# Finding the biaxial strain in the (001) plane that gives SrZnPt (Ima2) a wanted density

Question: what biaxial strain in the (001) plane gives SrZnPt (Ima2) a density of 8.33 g/cm³, within 0.02 g/cm³? Runs at several settings with PBE in GPAW answer it. Possible runs are restricted to the settings -1.6, -0.8, 0, +0.8 and +1.6 %.

A first calculation at 0 % gives 8.49 g/cm³. So far the result is too high. From physics we know that stretching a crystal usually lowers its density. Following that, the next run is at +1.6 %, which gives 8.33 g/cm³. Since this lies within the tolerance, the setting is accepted and the search ends.